## Matching a target volume per atom in SrC2 (I4/mmm) by varying the strain along [001] under uniaxial stress

The target is a volume per atom of 19.595 Å³ for SrC2 (I4/mmm), to within 0.030 Å³. Runs with PET-OMat-S in UPET at different values of the strain along [001] under uniaxial stress are used to locate it. Only the settings 0, +1, +2 and +3 % were available for the runs.

At 0 %, the starting point, the result is 19.249 Å³. Because stretching a crystal usually gives it more volume, a result that is too low tells us which side of the range to try next. We therefore choose +2 % and obtain 19.519 Å³.

From a straight line through the latest two values, the target falls at roughly +2.6 %. Running the nearest setting, +3 %, gives 19.650 Å³. No setting among those available is within the tolerance. The results for the neighbouring settings +2 % and +3 % enclose the target of 19.595 Å³, and the nearer one is +3 % with 19.650 Å³. If the result varies linearly between them, the target corresponds to about +2.6 %.